**Search over thickness of a film with (100) faces for a target band gap of WO3 (P4/ncc)**

Calculations with r2SCAN in VASP are used to find the thickness of a film with (100) faces at which the band gap of WO3 (P4/ncc) comes to 1.4 eV, within 0.1 eV. Calculations can be carried out only at the following settings: 5.2, 7.9, 10.5 and 13.1 Å.

A first run was made at 7.9 Å, giving 2.5 eV.

The result is too high. Since one run does not show which way to go, a second run was made at 13.1 Å, giving 1.4 eV.

This agrees with the target of 1.4 eV within the tolerance. The search is therefore completed, after two runs.